Using PBEsol in the unnamed plane-wave code, we calculate the substitution energy of candidates from a set of 14 sulfur-doped crystals, one at a time, until one lies within 0.200 eV of 2.558 eV.

We start from the change in volume per atom of each candidate, which earlier calculations provide. The table shows the values.

| candidate | crystal structure | defect | change in volume (%) |
|---|---|---|---|
| GaBi | zinc blende | S-doped, cell of 32 atoms | -1.60 |
| AuSnSb | P2_13 | S-doped, cell of 24 atoms | -1.30 |
| Mg2ZnCdSe4 | I-42m | S-doped, cell of 32 atoms | -0.91 |
| Ti2N | I4_1/amd | S-doped, cell of 30 atoms | 3.40 |
| Sc3InO | Pm-3m | S-doped, cell of 35 atoms | 3.47 |
| AlP | NiAs type | S-doped, cell of 48 atoms | 0.06 |
| Mg2GaCuSe4 | I-42m | S-doped, cell of 40 atoms | -0.78 |
| Zr3NbN4 | Cmmm | S-doped, cell of 32 atoms | 3.02 |
| MnNiP | P-62m | S-doped, cell of 27 atoms | 0.06 |
| MgF2 | rutile | S-doped, cell of 24 atoms | 6.73 |
| Ag4TeSe5 | I4/m | S-doped, cell of 30 atoms | -0.59 |
| HfP | P6_3/mmc | S-doped, cell of 32 atoms | -0.31 |
| B3PC6N2 | P1 | S-doped, cell of 48 atoms | 3.06 |
| BaCd2P2 | P-3m1 | S-doped, cell of 30 atoms | 0.54 |

Among sulfur-doped crystals, a larger change in volume per atom mostly goes with a higher substitution energy, according to earlier results. That helps us decide which candidate to try. For S-doped AuSnSb, the first crystal we try, the result is -0.124 eV. The value is below the target, so we go to a larger change in volume per atom. S-doped BaCd2P2, with 0.54 %, gives -0.415 eV. The result for S-doped BaCd2P2 breaks the rule of thumb, a reminder that the change in volume per atom is not the only factor. The search continues. To bring the result up, we choose S-doped Ti2N, whose change in volume per atom of 3.40 % is larger. Its result is 2.517 eV. With this result, the crystal we were after has been found.